On the share of Al replaced by Hf required for a given distance to the site's neighbours in AlNi (CsCl type)

The question addressed here is what share of Al replaced by Hf gives AlNi (CsCl type) a distance to the site's neighbours of 2.5053 Å, allowing a deviation of 0.0100 Å. It is answered by calculations with r2SCAN in the unnamed code. Runs can be carried out at 0, 3.12, 6.25 and 12.5 % and at no other settings.

The search begins at 0 %, where the result is 2.4798 Å. With the first run at the outermost setting and its value too low, only settings on the opposite side are left to consider. The next run, at 6.25 %, gives 2.5522 Å. From a linear estimate based on the last two runs, about 2.2 % is expected to give the target. The calculation is therefore run at 3.12 % and returns 2.5515 Å. Neither 0 % nor 3.12 %, the two neighbouring settings whose results enclose 2.5053 Å, comes within the tolerance. The nearer result belongs to 0 % and amounts to 2.4798 Å. A linear estimate between the two points gives about 1.1 % for the target.